# Determination of the biaxial strain in the (001) plane at which ScAlO3 (C2/m) attains a specified minimum direct gap

At which biaxial strain in the (001) plane does the minimum direct gap of ScAlO3 (C2/m) come to 4.08 eV, to within 0.01 eV? This is answered here by vdW-DF2 calculations using SIESTA. Structural relaxation was carried out in advance with LDA. The available settings are restricted to -1.5, -0.75, 0, +0.75 and +1.5 %.

Starting at −1.5 %, the calculation yields 4.04 eV.

At the outermost setting used in the first run, the value came out too low, which leaves only the settings on one side. Of these, 0 % is taken next and gives 4.12 eV.

A straight line through the last two runs reaches the target at about −0.75 %. The nearest available setting, −0.75 %, gives 4.08 eV.

With this result inside the tolerance, the search is complete after three runs.

In the table below, each run is given in the order in which it was performed.

| strain (%) | minimum direct gap (eV) |
|---|---|
| −1.5 | 4.04 |
| 0 | 4.12 |
| −0.75 | 4.08 |